At which pressure does the volume per atom of CdCN2 (R-3m) come to 12.42 Å³, within 0.10 Å³? This question is answered here with PBEsol calculations in Quantum ESPRESSO. Only the settings 0, 5, 10 and 20 GPa were available for the runs.

At 0 GPa, the first calculation gives 13.10 Å³. It is known that pressure lowers the volume per atom. As the current value was too high, this pointed towards 5 GPa, and that run returned 12.46 Å³. This value is sufficiently close to the target, and so no further runs were needed.